We want the volume per atom of Al2Ga3SbAs4 (R3m) to come to 23.807 Å³, give or take 0.050 Å³, and we look for the biaxial strain in the (0001) plane that does this. Each run is a GFN1-xTB calculation in tblite 0.8.0. Keep in mind that runs are possible only at -1.6, -0.8, 0, +0.8 and +1.6 %.

We begin with -0.8 %, which gives 23.700 Å³. The value so far is too low. Since stretching a crystal usually gives it more volume, the next run uses +0.8 %, which gives 24.215 Å³. Between -0.8 % and +0.8 % the result crosses the target, so we go to 0 % and obtain 23.956 Å³. Here the search ends without a match. The results for -0.8 % and 0 % lie on either side of 23.807 Å³, and both are outside the tolerance. The better of the two is -0.8 %, at 23.700 Å³. Linear interpolation puts the target at about -0.47 %.